This part looks for the strain along [0001] under uniaxial stress that gives CdZnS2 (P3m1) a minimum direct gap of 1.37 eV, within 0.01 eV. All runs use PBEsol in VASP. We can only run the calculation at -3.6, -2.4, -1.2 and 0 %.

We start at 0 %, which gives 1.32 eV. A first run at the outermost setting gave a value that was too low. The only way to go from there is toward the other end, so we tried −1.2 % next and got 1.37 eV. That is inside the tolerance for a target of 1.37 eV, so we stop after two runs.